For CdS (zinc blende), which thickness of a film with (110) faces brings the electron affinity to 4.659 eV, give or take 0.030 eV? We find out by running PBEsol in GPAW 26.7.0. Calculations can be done at 6.2, 10.3, 14.4 and 18.5 Å and at no other settings.

We start at 10.3 Å and get 4.412 eV. That is too low, and one run cannot tell us which way to go, so we try 14.4 Å next. It gives 4.571 eV.

Still short of the target, so we push on to 18.5 Å, which gives 4.670 eV. This lands close enough to 4.659 eV, and we stop.